The task was to set the shear strain between [001] and [100] so that Ba2CaTi3O9 (Cmmm) had a band gap of 3.24 eV, within 0.01 eV. Calculations with HSE06+D3(BJ)-ATM in the unnamed code answered it. The geometries came from an earlier relaxation with PBEsol. Runs were possible only at 0, +1.2, +2.4 and +3.6 %.

At 0 %, the first run gave 3.29 eV.

The first run had used the setting at one end of the range. Its result was too high. Only settings on one side were left. The next was +2.4 %. It gave 3.24 eV. That met the tolerance. The search was over after two runs.